The task is to find, among 14 crystals of four elements, a crystal whose effective electron mass is 0.79 mₑ to within 0.03 mₑ. Each candidate is calculated in turn with PBE, using CP2K. From earlier calculations we know the band gap of each candidate, and these values are collected in the table that follows.

<table>
<tr><th>candidate</th><th>band gap (eV)</th></tr>
<tr><td>MgZnFeH6 (F-43m)</td><td>2.01</td></tr>
<tr><td>LaScTa2O8 (C2)</td><td>3.63</td></tr>
<tr><td>La2Si3N4O3 (P-42_1m)</td><td>2.85</td></tr>
<tr><td>ZrGe2SnO8 (Cmmm)</td><td>1.25</td></tr>
<tr><td>LaSc2S4Br (P4/mmm)</td><td>0.61</td></tr>
<tr><td>ZrSi2SnO8 (Cm)</td><td>3.57</td></tr>
<tr><td>Al3Ga3In2N8 (Pm)</td><td>1.04</td></tr>
<tr><td>CsInPb2F6 (R3)</td><td>3.63</td></tr>
<tr><td>Cs2RbSn3I9 (P-3m1)</td><td>0.43</td></tr>
<tr><td>ZnHgSiS4 (I-4)</td><td>1.73</td></tr>
<tr><td>Zr2HfSn3O9 (Cmmm)</td><td>1.76</td></tr>
<tr><td>YSc2InN4 (P2/m)</td><td>0.80</td></tr>
<tr><td>ScNbPb2O6 (Amm2)</td><td>2.73</td></tr>
<tr><td>YSc3GaN5 (Cm)</td><td>0.54</td></tr>
</table>

We can guide the search with a trend seen in earlier results for crystals of four elements: where the band gap is larger, the effective electron mass is mostly larger as well.

Our first choice is ZrSi2SnO8. Its effective electron mass is 1.00 mₑ.

The result lies above the target. Following the rule of thumb, we pick a crystal whose band gap is smaller, namely La2Si3N4O3 (2.85 eV), and obtain 0.87 mₑ.

From the last two results, a linear estimate gives a band gap of roughly 2.41 eV. Among the candidates left, ScNbPb2O6 is nearest with 2.73 eV. The result is 0.79 mₑ.

This crystal is therefore the one we were looking for, and the search ends here.